Which of 10 crystals of four elements has a minimum direct gap of 1.2 eV, within 0.1 eV? Candidates are calculated one at a time with HSE06 using VASP.

The table below lists the volume per atom of each candidate. These values come from earlier calculations.

| candidate | structure | volume per atom (Å³) |
|---|---|---|
| Ba2TiSnO6 | Fm-3m | 13.279 |
| LiLuRhSb | F-43m | 17.413 |
| SrGeTeO6 | P312 | 13.479 |
| Ba2TiSnO6 | P4mm | 13.463 |
| AlCdAgTe3 | Cm | 32.350 |
| Cd4SiSnO8 | P2/m | 11.870 |
| Al2AgAsSe2 | I-4m2 | 24.167 |
| TaCuAg2Te4 | P-42m | 31.743 |
| CuCSN | P6_3mc | 17.905 |
| ZrHf2TiO8 | C2/m | 11.930 |

Candidates are chosen with one trend in mind. In earlier results for crystals of four elements, those with a larger volume per atom mostly show a smaller minimum direct gap.

First, ZrHf2TiO8 is calculated. It gives 4.2 eV.

The last result is too high. A larger volume per atom should help, so Al2AgAsSe2 (24.167 Å³) is calculated. It gives 1.9 eV.

The value is too high. The next crystal, TaCuAg2Te4, has a larger volume per atom of 31.743 Å³. The result is 2.3 eV.

TaCuAg2Te4 did not follow the tendency. Its result is further from the target. The volume per atom is not the whole story, and the search goes on. As the result exceeds the target, we turned to a crystal with a larger volume per atom, namely AlCdAgTe3 (32.350 Å³), which yields 1.3 eV.

This matches the target of 1.2 eV within the tolerance. The search ends with this crystal.